At which pressure does the mean nearest-neighbour distance of Ge2Pb5C3 (P3m1) reach 2.461 Å, give or take 0.001 Å? Calculations with PET-MAD-S 1.6 in UPET 0.3.1 can answer that. Runs are possible at 0, 0.5, 1 and 1.5 GPa, and at no other settings.

We start at 0 GPa and get 2.465 Å. With the current value too high, we can use a simple physical fact. Pressure usually brings the atoms closer together. Following this, the search moves to 1 GPa and obtains 2.460 Å. This meets the target of 2.461 Å within the tolerance, so no further runs are needed. In all, the search took two runs. If we interpolate between the runs, exactly 2.461 Å falls at about 0.800 GPa.